We search for the pressure at which the lattice parameter c of In3Pd8Sn (P-6m2) equals 10.9806 Å within 0.0100 Å, using r2SCAN in VASP 6.6.1. Runs can only be done at 0, 4, 8 and 12 GPa. Nothing in between is available.

Starting at 8 GPa, the calculation returns 11.0620 Å.

So far the result is too high. It is known that pressure usually shortens the lattice parameters. This points to 12 GPa as the next setting, and it gives 10.9767 Å.

The target of 10.9806 Å is met within the tolerance, and the search finishes after two runs.